### Finding a set band gap among crystals that contain indium

Which of 10 crystals that contain indium has a band gap of 3.46 eV, within 0.10 eV? Runs with PBE+D3 in Quantum ESPRESSO 7.5 test one candidate at a time. The crystal structures were relaxed beforehand with PBEsol, a different method.

The candidates, with their known mean atomic mass:

\begin{tabular}{lrr}
\hline
candidate & structure & mean atomic mass (u) \\
\hline
RbInH4 & I-4m2 & 34.05 \\
Ga3InSb3As & P3m1 & 95.52 \\
Ga5InSbAs5 & P3m1 & 79.98 \\
Ga3InN4 & Cm & 47.50 \\
KInSeO & Pmm2 & 62.22 \\
In2BSb2As & Imm2 & 93.15 \\
GaInN2 & R3m & 53.14 \\
LaInO3 & R-3c & 60.35 \\
In2O3 & C2/m & 55.53 \\
InGaZnO4 & R3m & 44.85 \\
\hline
\end{tabular}

Guide for the search: in earlier results for crystals that contain indium, the band gap is mostly smaller where the mean atomic mass is higher.

Run 1 is for Ga3InSb3As. It gives 0.00 eV. The result is too low. Next is a crystal with a lower mean atomic mass: RbInH4, with 34.05 u. It gives 3.40 eV. It meets the target of 3.46 eV within the tolerance. The search stops after two runs.